We searched for the biaxial strain in the (001) plane that brought the mean nearest-neighbour distance of ScN (rock salt) to 2.224 Å, within 0.002 Å, using WC calculations performed with SIESTA 5.4.2. The grid of settings comprised 0, +1.2, +2.4 and +3.6 % only.

The first run, at 0 %, gave 2.237 Å. A value that was too high came from the first run, which used an extreme setting. The remaining settings all lay on one side, so +2.4 % was taken next, with a result of 2.213 Å.

A linear estimate from the last two runs placed the target near +1.3 %, so the next run was made at +1.2 %, the closest available setting. It gave 2.225 Å. The value was within the tolerance, and the search was complete after three runs.